**Selecting among crystals of space group P3m1 by minimum optical phonon frequency**

The aim is to find, among 9 crystals of space group P3m1, one whose minimum optical phonon frequency equals 32 cm⁻¹ within 5 cm⁻¹. Candidates are calculated one at a time with MACE-MPA-0, using MACE 0.3.16. Earlier calculations give the bulk modulus for every candidate, as listed in the following table.

| candidate | bulk modulus (GPa) |
|---|---|
| Al2Ni2Cu | 124 |
| Al3CoRh | 141 |
| MgZnCuO3 | 116 |
| Mg2Mn4SeS5 | 47 |
| Al6CoNiRu | 109 |
| TaSi5C6 | 205 |
| LaEuO3 | 102 |
| Cd3HgTe2S2 | 39 |
| TiVC | 201 |

Among crystals of space group P3m1, a higher bulk modulus mostly goes with a higher minimum optical phonon frequency, according to earlier results. The search uses this trend.

Al6CoNiRu is calculated first and gives a minimum optical phonon frequency of 72 cm⁻¹. Being above the target, the result calls for a lower bulk modulus. The next candidate, Mg2Mn4SeS5 at 47 GPa, gives 34 cm⁻¹. With a result matching 32 cm⁻¹, this crystal is the one sought, identified after two runs.